The following question is considered: which of 13 crystals that contain oxygen has a minimum direct gap of 3.509 eV, within 0.100 eV? The minimum direct gap is obtained with G0W0@PBE in VASP 6.6.1, one candidate after another. The structures used here had previously been relaxed with HSE06. The candidates are listed below together with their mean atomic mass, which is already known.

| candidate | structure | mean atomic mass (u) |
|---|---|---|
| Na2CO3 | P6_3/mmc | 17.7 |
| LaAlCu2O4 | C2/m | 44.6 |
| LiScO2 | R-3m | 21.0 |
| BaCaTi2O6 | Pmm2 | 36.9 |
| Cd4SiGeO8 | P2/m | 48.5 |
| CuScO2 | R-3m | 35.1 |
| ScAuO2 | R-3m | 68.5 |
| NaScO2 | R-3m | 25.0 |
| ScAgO2 | R-3m | 46.2 |
| LaAlAg2O4 | C2/m | 55.7 |
| Ba2TiSnO6 | Fm-3m | 53.7 |
| SiO2 | I-42d | 20.0 |
| Li2LaAlO4 | C2/m | 30.5 |

The selection makes use of the observation, from earlier results for crystals that contain oxygen, that a higher mean atomic mass is mostly accompanied by a smaller minimum direct gap.

1. A value of 3.061 eV results for ScAuO2, the first candidate.
2. A crystal with a lower mean atomic mass is needed because the last value is too low. The choice falls on LaAlAg2O4 (mean atomic mass 55.7 u), which gives 2.723 eV.
3. Against the expectation from the rule of thumb, the value for LaAlAg2O4 lies further from the target. It follows that the mean atomic mass is not all that matters, and further candidates are examined. A crystal with a lower mean atomic mass is needed because the last value is too low. The choice falls on Cd4SiGeO8 (mean atomic mass 48.5 u), which gives 1.840 eV.
4. The calculation for Cd4SiGeO8 leads away from the target, contrary to the rule of thumb. Other factors besides the mean atomic mass must be involved, and the search is resumed. Since the value falls short of the target, a candidate with a lower mean atomic mass is chosen, namely CuScO2 (35.1 u). The calculation yields 3.488 eV.

The result lies within the tolerance of the target, so this is the crystal that was looked for, and the search is concluded after four runs.